### A scan over the biaxial strain in the (100) plane to reach a wanted volume per atom for ZrPtS4 (P2/m)

The question here is at which biaxial strain in the (100) plane the volume per atom of ZrPtS4 (P2/m) reaches 20.817 Å³, within 0.040 Å³. We answer it with r2SCAN+D3(BJ) calculations in VASP. Runs can be done at -1, 0, +1 and +2 %, but not at any setting in between or beyond.

The search begins at 0 %, with a result of 20.573 Å³.

Physics helps here: stretching a crystal usually gives it more volume. As the current value is too low, we move to +1 %. The result is 20.807 Å³.

With 20.807 Å³ at +1 %, the target of 20.817 Å³ is met after two runs.